**Band gap among crystals that contain nitrogen**

Task: pick out, from 10 crystals that contain nitrogen, one with a band gap of 3.39 eV (within 0.10 eV). The band gap comes from PBEsol+D3 runs in SIESTA, one crystal per run. The geometries come from an earlier relaxation with PBEsol.

The table below gives the known mean atomic mass of each candidate.

```
candidate,structure,mean atomic mass (u)
InB3N4,P-43m,25
Al2GaP2N,Cm,33
Al2InN3,P3m1,35
Si3N4,Fd-3m,20
Si2GeN4,P2_1/m,26
Al2GaInN4,R3m,37
AlB2N3,I-4m2,15
Si3N4,P31c,20
AlGa2N3,I-4m2,35
Al2GaN3,Cm,28
```

For crystals that contain nitrogen, earlier results link mean atomic mass and band gap. Where the mean atomic mass is higher, the band gap is mostly smaller. That steers the search.

We begin with Al2GaInN4. It gives 1.15 eV. The result is below the target. We move to InB3N4, with a lower mean atomic mass of 25 u. Its result is 3.38 eV. The search ends here. This crystal is the one.